Setting the volume per atom of ZnCd2C3N6 (C2/m) through the biaxial strain in the (010) plane

The aim here is to find the biaxial strain in the (010) plane at which ZnCd2C3N6 (C2/m) has a volume per atom of 13.084 Å³, within 0.020 Å³, using optPBE-vdW calculations in VASP 6.6.1. Only the settings -1, 0, +1 and +2 % are available for runs in this workflow.

The search begins with a run at 0 %. The result is 12.806 Å³.
Because stretching a crystal usually gives it more volume and the current value is too low, the workflow selects +2 % as the next setting. It returns 13.071 Å³.
As this falls within the tolerance, the search is complete after two runs.